Out of 16 crystals of four elements, which one has an effective electron mass of 0.20 mₑ, within 0.03 mₑ? We calculate effective electron mass one candidate at a time with LDA in GPAW. Before any of this, the crystal structures were relaxed using PBEsol.

Let's start from what we have: the band gap of every candidate, known from earlier calculations.

```
candidate	structure	band gap (eV)
Ba2ZrPbO6	P4/mmm	0.588
NbTl3Se2S2	Fmm2	1.489
GaBSbP	P3m1	0.639
YAl3Ga2N6	P3m1	2.189
Al3Ga2InP6	Cm	1.333
KLiCdTe2	I-4m2	1.193
ZrWMoO8	Cm	2.716
BaSrTi2O6	R3m	2.079
SiGePb2O8	P3	1.275
Hf2SiGeO8	I-4	4.429
SiGe4SnN8	R3m	1.971
BeCdSeS	P3m1	0.865
Ba3Hf2TiO9	P-3m1	2.570
LiAlCd2Te4	I-42m	1.427
MgZn3Hg2S6	Cm	0.777
Cs2AgAsCl6	Fm-3m	0.971
```

So to pick the next candidate, we lean on what earlier results show for crystals of four elements: those with a larger band gap mostly have a larger effective electron mass.

1. We begin with BaSrTi2O6 and get an effective electron mass of 0.75 mₑ.
2. The value being too high, the search turns to Ba2ZrPbO6, which has a smaller band gap (0.588 eV). Its calculated value is 0.21 mₑ.

So the search stops here: this crystal is the one, found after two runs.